We look for the biaxial strain in the (0001) plane that gives Ba2TaBiO6 (R-3) a volume per atom of 15.638 Å³, within 0.030 Å³. Each run is an r2SCAN calculation in the unnamed code. Runs were possible at a fixed set of settings only. These were -1.6, -0.8, 0, +0.8 and +1.6 %.

The search begins at 0 %, with a result of 15.778 Å³.

The current value is too high. Here the physics helps, since stretching a crystal usually gives it more volume. The next setting is therefore -1.6 %. It gives 15.549 Å³.

A linear estimate puts the target at roughly -0.98 %. We try -0.8 %, the nearest setting, and get 15.654 Å³.

This is close enough to the target of 15.638 Å³. The search stops after three runs.

The following table gathers the runs described above, in the order they were done.

\begin{tabular}{lr}
\hline
strain (\%) & volume per atom (Å³) \\
\hline
0 & 15.778 \\
-1.6 & 15.549 \\
-0.8 & 15.654 \\
\hline
\end{tabular}